AlInFe2Co4 (R-3m): finding the biaxial strain in the (0001) plane that gives a wanted mean nearest-neighbour distance

We looked for the biaxial strain in the (0001) plane at which the mean nearest-neighbour distance of AlInFe2Co4 (R-3m) comes to 2.401 Å, allowing a tolerance of 0.001 Å. Each run used PBEsol in VASP 6.6.1. Calculations are available only at the following settings: 0, +1.2, +2.4 and +3.6 %.

A first calculation at 0 % yields 2.409 Å.

The first run sat at one end of the available settings and its value came out too high. That leaves only the settings on one side, so the next run uses +1.2 %, which gives 2.401 Å.

This is within the tolerance of the target, so the search stops here after two runs.